### Searching among crystals that contain carbon for a target transverse speed of sound

To find a crystal with a transverse speed of sound of 4.26 km/s, within 0.10 km/s, among 12 crystals that contain carbon, the candidates are calculated successively with GFN1-xTB in tblite. The candidates, together with their volumes per atom from earlier calculations, are listed below.

```
candidate	structure	volume per atom (Å³)
TiC	zinc blende	11.97
TiVC2	Fd-3m	9.09
Si2CN4	P2_1/m	9.35
TiSi3C4	Amm2	11.32
Si3C5	P-43m	9.65
Si9GePb2C12	P3m1	12.10
Si9SnC2	P3	18.20
Ti3CN2	Cmcm	9.43
Ge8Sn3C	Pm	22.89
HfSi4C5	Cm	12.17
Si4GeC5	Cm	11.46
Si4SnC5	I-4m2	11.66
```

The choice is guided by a trend in earlier results for crystals that contain carbon: those with a larger volume per atom mostly show a lower transverse speed of sound.

The first calculation, for Si4GeC5, gives a transverse speed of sound of 6.09 km/s. The result lies above the target. A candidate with a larger volume per atom is therefore selected, namely Si9SnC2, at 18.20 Å³, and its calculation yields 4.20 km/s. Accordingly, this is the crystal that was looked for, and no further candidates need be examined.